## Screening of crystals of space group P-42m for a specified volume per atom

We require a crystal, from 11 crystals of space group P-42m, whose volume per atom is 28.52 Å³ (tolerance 0.70 Å³). Each candidate is calculated in turn with VASP at the PBEsol level. The mean atomic mass of each candidate is already known and is listed below.

```
candidate	mean atomic mass (u)
In2CdSe4	94
Si5SnC2	35
ScAlGa2N4	33
Hf2TiGeO8	50
In4AsPN2	74
Al2CdTe4	97
Si5Sn2Pb	73
Al2GaAsN4	32
Cd4TeSe2S	96
ZnIn2S4	60
AlGa2InAs4	73
```

Among crystals of space group P-42m, a higher mean atomic mass has generally gone with a larger volume per atom in earlier results, and the search is steered accordingly. We began with In4AsPN2, which gives 20.58 Å³. The value falls short of the target. We therefore moved to Al2CdTe4, whose mean atomic mass is higher at 97 u, and obtained 31.72 Å³. The last two results, joined by a straight line, point to a mean atomic mass of about 90 u. In2CdSe4, with 94 u, is the closest remaining candidate and gives 28.28 Å³. This crystal meets the requirement, and no further candidates need checking.